**Which biaxial strain in the (001) plane brings Si4GeC3 (P-43m) to the wanted in-plane stress?**

The task is to find the biaxial strain in the (001) plane that brings the in-plane stress of Si4GeC3 (P-43m) to 4.68 GPa, within 0.50 GPa. Calculations with optB88-vdW in CP2K 2026.2 answer it. At present the workflow accepts just the settings -1.6, -0.8, +0.8 and +1.6 %.

At −1.6 %, the first calculation yields −5.14 GPa. The current value is too low, and more stretching needs more tensile stress. The next run therefore uses +0.8 % and returns 2.39 GPa.

A straight line through the last two runs reaches the target at about +1.53 %. The nearest available setting is +1.6 %, and it gives 4.67 GPa. This lies within the tolerance, and the search closes after three runs.